**Al2O3 (R-3) and its mean nearest-neighbour distance: a scan of share of Al replaced by Ga**

The aim is to find the share of Al replaced by Ga at which the mean nearest-neighbour distance of Al2O3 (R-3) reaches 1.874 Å, to within 0.004 Å. This is determined from calculations with MACE-MPA-0 in MACE 0.3.16. Calculations are available only at 0, 25, 50, 75 and 100 %.

At 50 %, the first calculation gives 1.890 Å. Too high, but with only one point the direction is unclear. A second run at 25 % gives 1.873 Å. That is close enough to the target of 1.874 Å, and the search stops after two runs.